I looked for the strain along [0001] under uniaxial stress at which GaAlN2 (P3m1) has a transverse strain of -0.257 %, allowing 0.050 % either way, using SCAN in GPAW. As it stands, we can compute results at -2.4, -1.2, +1.2 and +2.4 % and at no other settings.

At +2.4 %, the first calculation gave -0.437 %. With the result too low, I relied on the fact that a crystal that is stretched in one direction usually shrinks across it. That points towards -1.2 %, which gave 0.261 %. A linear estimate from the last two runs places the target at about +1.5 %. I ran the nearest available setting, +1.2 %, and obtained -0.240 %. As this is within the tolerance, no further runs were needed. The search took three runs in total.

I have collected all of these runs in the following table, in chronological order.

| strain (%) | transverse strain (%) |
|---|---|
| 2.4 | -0.437 |
| -1.2 | 0.261 |
| 1.2 | -0.240 |